### Picking a crystal from point defects in crystals that contain silicon to match a set substitution energy

The task is to pick from 13 point defects in crystals that contain silicon one whose substitution energy is 5.6 eV, to within 0.2 eV. I run PBE calculations in Quantum ESPRESSO for one candidate after another.

From earlier calculations, the candidates have the following changes in volume per atom.

```
candidate	crystal structure	defect	change in volume (%)
Ta2NbSiC2	I4mm	Ti-doped, cell of 30 atoms	-0.58
SiGeN2O	Cm	Al-doped, cell of 30 atoms	2.61
NiSi2	fluorite	Mn-doped, cell of 24 atoms	-1.00
RuSi	CsCl type	Sn-doped, cell of 32 atoms	2.28
SiO2	P4_12_12	Ga-doped, cell of 24 atoms	4.34
HfSi2SnO8	I-4m2	Sb-doped, cell of 48 atoms	0.92
Si3N4	P6_3/m	S-doped, cell of 42 atoms	3.02
W2MoSi6	Immm	As-doped, cell of 27 atoms	1.02
Si2N2O	Cmc2_1	S-doped, cell of 30 atoms	2.76
Si3Ge	R-3m	Sb-doped, cell of 32 atoms	1.10
MgSiN2	R-3m	Au-doped, cell of 28 atoms	4.02
Si3Ge3N8	P-6	C-doped, cell of 28 atoms	1.51
TiCoNiSi3	R3m	V-doped, −1% biaxial strain in the (0001) plane, cell of 24 atoms	-0.79
```

Among point defects in crystals that contain silicon, a larger change in volume per atom has mostly gone with a higher substitution energy in earlier results, and this guides my choice.

The first candidate is Al-doped SiGeN2O. Its substitution energy is 1.6 eV. Too low. I move to a larger change in volume per atom and choose Au-doped MgSiN2 (4.02 %), which gives 6.7 eV. Too high. I move to a smaller change in volume per atom and choose S-doped Si3N4 (3.02 %), which gives 5.6 eV. This crystal meets the requirement, and the search ends.